# The defect formation energy of rubidium vacancies and the search for a specified value

The question addressed is which of 11 rubidium vacancies reaches a defect formation energy of 6.164 eV, within 0.200 eV. The defect formation energy is obtained candidate by candidate from PBE calculations in VASP.

For each candidate, the maximum shift of a host atom is available from earlier calculations. The values are as follows.

```
candidate,crystal structure,defect,max. shift of a host atom (Å)
RbMgF3,cubic perovskite,"Rb vacancy, cell of 34 atoms",0.05
RbNiCl3,P6_3/mmc,"Rb vacancy, cell of 29 atoms",0.08
RbKSn2O3,R-3m,"Rb vacancy, cell of 27 atoms",0.16
Rb,P-1,"Rb vacancy (site 1 of 8), cell of 23 atoms",0.47
RbTl2Bi,I4/mmm,"Rb vacancy, −0.8% biaxial strain in the (001) plane, cell of 31 atoms",0.32
CsRbTeBr6,F-43m,"Rb vacancy, cell of 35 atoms",0.12
Rb4TeS,R-3m,"Rb vacancy (4-fold site), cell of 23 atoms",0.30
RbLuSe2,R-3m,"Rb vacancy, cell of 27 atoms",0.13
RbClO3,R3m,"Rb vacancy, cell of 34 atoms",0.29
RbF,P6_3/mmc,"Rb vacancy, cell of 31 atoms",0.25
Rb6AsP,P-6m2,"Rb vacancy (next to 3 As, 1 P and 7 Rb), cell of 23 atoms",0.76
```

Earlier results for rubidium vacancies show that those with a larger maximum shift of a host atom mostly have a lower defect formation energy. This guides the choice of candidates.

Starting with the Rb vacancy in RbNiCl3, one obtains a defect formation energy of 4.072 eV. Since the result is too low, the search moves to a smaller maximum shift of a host atom. The candidate the Rb vacancy in RbMgF3, whose maximum shift of a host atom is 0.05 Å, gives 6.273 eV. Accordingly, this is the crystal sought, and the search is concluded.